## Selecting from crystals that contain aluminium a crystal with a wanted maximum zone-centre phonon frequency without LO shift

Exercise: which of 14 crystals that contain aluminium has a maximum zone-centre phonon frequency without LO shift of 244.85 cm⁻¹, within 20.00 cm⁻¹? The maximum zone-centre phonon frequency without LO shift is calculated with WC in SIESTA 5.4.2, one candidate at a time. From earlier calculations, the candidates have the following values of bulk modulus.

| candidate | bulk modulus (GPa) |
|---|---|
| TaNbAl2O8 (Cm) | 185.36 |
| AlN (rock salt) | 259.39 |
| ZnAlPSe (R3m) | 73.17 |
| Ta2Al3Co (R-3m) | 186.05 |
| Al2SbAs (P3m1) | 60.25 |
| Al2SbAs (R3m) | 61.20 |
| CaAl2C2 (P2/m) | 100.18 |
| AlFeBi2O6 (R3) | 136.88 |
| Al2GaInSe6 (R3) | 70.46 |
| MgAlSi (P4/nmm) | 65.06 |
| TiAl (P4/mmm) | 119.73 |
| AlAs (zinc blende) | 70.85 |
| Al2NiRu (P4/mmm) | 197.18 |
| Al2In (CdI2 type) | 58.03 |

For crystals that contain aluminium, earlier results show that those with a higher bulk modulus mostly have a higher maximum zone-centre phonon frequency without LO shift, so the choice follows bulk modulus.

Calculating Al2NiRu first yields a maximum zone-centre phonon frequency without LO shift of 391.02 cm⁻¹. To bring the value down, we choose a lower bulk modulus. AlFeBi2O6 has 136.88 GPa and gives 679.36 cm⁻¹. The value for AlFeBi2O6 is further off than before, against the rule of thumb. Bulk modulus is not all that matters, and the search continues. To bring the value down, we choose a lower bulk modulus. Al2In has 58.03 GPa and gives 255.36 cm⁻¹. The search ends here: this crystal is the one sought, after three runs.